# Using the share of Mg replaced by Zn to reach a target maximum zone-centre vibration frequency for MgO (rock salt)

Suppose we need the maximum zone-centre vibration frequency of MgO (rock salt) to be 494 cm⁻¹, to within 3 cm⁻¹. At which share of Mg replaced by Zn does that happen? Calculations with RPBE in SIESTA can tell us. For this question, the allowed settings are 0, 25, 50, 75 and 100 %. A run at any other setting is not possible.

Our first try is at 50 %, and it gives 482 cm⁻¹. Too low so far. One run is not enough to tell the direction, so the next calculation is at 0 %, giving 515 cm⁻¹. A straight line through the last two runs reaches the target at about 32 %. The nearest available setting is 25 %, which gives 494 cm⁻¹. This result is close enough to the target of 494 cm⁻¹, and the search stops here after three runs.